The elastic constant C33 as a criterion for choosing among crystals of three elements

This section searches 13 crystals of three elements for an elastic constant C33 of 93.44 GPa, with a tolerance of 20.00 GPa. The calculations use MACE-MPA-0 in MACE and proceed candidate by candidate. Earlier calculations give the volume per atom of every candidate. These values are collected in the following table.

```json
[
  {"candidate": "GdLuO3 (P3m1)", "volume per atom (Å³)": 13.546},
  {"candidate": "MnCdO2 (R-3m)", "volume per atom (Å³)": 12.642},
  {"candidate": "HfTa2C3 (P-3m1)", "volume per atom (Å³)": 11.527},
  {"candidate": "TiNb2Ru3 (P4/mmm)", "volume per atom (Å³)": 15.521},
  {"candidate": "ZnSiN2 (R3m)", "volume per atom (Å³)": 10.861},
  {"candidate": "PrPd2Sb2 (I4/mmm)", "volume per atom (Å³)": 23.002},
  {"candidate": "Zn2HgS3 (P6_3mc)", "volume per atom (Å³)": 22.312},
  {"candidate": "InSiPb (P6_3/mmc)", "volume per atom (Å³)": 25.461},
  {"candidate": "CoNi2Cu2 (R3m)", "volume per atom (Å³)": 11.293},
  {"candidate": "Hf2ZnPd (P4/mmm)", "volume per atom (Å³)": 18.201},
  {"candidate": "Nb2FeRu (P4/mmm)", "volume per atom (Å³)": 15.346},
  {"candidate": "HfMo2N3 (P-3m1)", "volume per atom (Å³)": 10.788},
  {"candidate": "Cd4Bi2O (I4/mmm)", "volume per atom (Å³)": 24.150}
]
```

Among crystals of three elements, a larger volume per atom has in earlier results mostly gone together with a lower elastic constant C33. The search draws on this tendency.

Starting with PrPd2Sb2, we obtain 122.78 GPa.

Too high a result points to a crystal with a larger volume per atom. The choice is Cd4Bi2O, with 24.150 Å³. It yields 104.99 GPa.

With this result the target is met within the tolerance. This crystal is the answer, and the search took two runs.